Calculations with r2SCAN in VASP 6.6.1 are run on 15 crystals of two elements in turn. The aim is a density of 4.06 g/cm³. The tolerance is 0.50 g/cm³.

For all candidates, the mean atomic mass is known in advance. It is listed in the following table.

<table>
<tr><th>candidate</th><th>mean atomic mass (u)</th></tr>
<tr><td>CdO2 (Pa-3)</td><td>48.14</td></tr>
<tr><td>LaAg (CsCl type)</td><td>123.39</td></tr>
<tr><td>CsI (CsCl type)</td><td>129.91</td></tr>
<tr><td>TiO2 (I4_1/amd)</td><td>26.62</td></tr>
<tr><td>TiO (WC type)</td><td>31.93</td></tr>
<tr><td>ZnO (P6_3/mmc)</td><td>40.69</td></tr>
<tr><td>ZnO (P1)</td><td>40.69</td></tr>
<tr><td>MgB2 (P6/mmm)</td><td>15.31</td></tr>
<tr><td>BC5 (P3m1)</td><td>11.81</td></tr>
<tr><td>B5H9 (I4mm)</td><td>4.51</td></tr>
<tr><td>SrMg3 (P-6m2)</td><td>40.13</td></tr>
<tr><td>AgAu (P4/mmm)</td><td>152.42</td></tr>
<tr><td>Ta2C (R-3m)</td><td>124.64</td></tr>
<tr><td>CuSb (Immm)</td><td>92.65</td></tr>
<tr><td>AlSe2 (P6/mmm)</td><td>61.64</td></tr>
</table>

For crystals of two elements, earlier results show a trend. Where the mean atomic mass is higher, the density is mostly higher. The choice of candidates follows this trend.

1. The first candidate is CuSb. Its density comes out as 7.89 g/cm³.
2. The value exceeds the target. A crystal with a lower mean atomic mass is chosen next: CdO2, at 48.14 u. It gives 6.34 g/cm³.
3. The result lies above the target. The search moves to a lower mean atomic mass. The next candidate is MgB2, with 15.31 u. It yields 2.68 g/cm³.
4. The linear estimate through the last two points is a mean atomic mass of about 27.69 u. No remaining candidate matches it exactly. TiO2 is nearest, at 26.62 u, and gives 3.86 g/cm³.

The target of 4.06 g/cm³ is met by this crystal. The search stops after four runs.